Determination of the strain along [0001] under uniaxial stress at which Na3LiS4 (P-6m2) attains a specified volume per atom

For Na3LiS4 (P-6m2), the strain along [0001] under uniaxial stress is to be found at which the volume per atom equals 21.188 Å³ within 0.020 Å³. Runs are made with PBE in GPAW. Only the settings -3, -2, -1 and 0 % can be used for runs.

Starting at 0 %, the calculation yields 21.354 Å³.

A value that is too high has been obtained up to this point. Given that stretching a crystal usually gives it more volume, the next run is made at -2 %. The result is 21.051 Å³.

A linear estimate from the last two results places the target near -1.1 %. The closest setting available is -1 %, which yields 21.201 Å³.

The tolerance is met, and no further runs are needed. In all, three runs were made.